This part of the work searches over strain along [100] under uniaxial stress for YBiTeO2 (I4mm) until its minimum direct gap matches 1.54 eV to within 0.01 eV, using optB88-vdW calculations in CP2K 2026.2. For the geometry, we relied on structures relaxed earlier with PBE+D3(BJ). For now, the set of settings we can run is limited to 0, +0.8, +1.6 and +2.4 %.

The first run, at 0 %, gives 1.64 eV. A value that is too high from the very end of the range narrows things down to one side. Our next run therefore used +1.6 %, and it returned 1.44 eV.

A straight line through the last two runs reaches the target at about +0.80 %. The nearest setting we can use is +0.8 %, which gives 1.54 eV. That is within the tolerance, so the search ends here after three runs.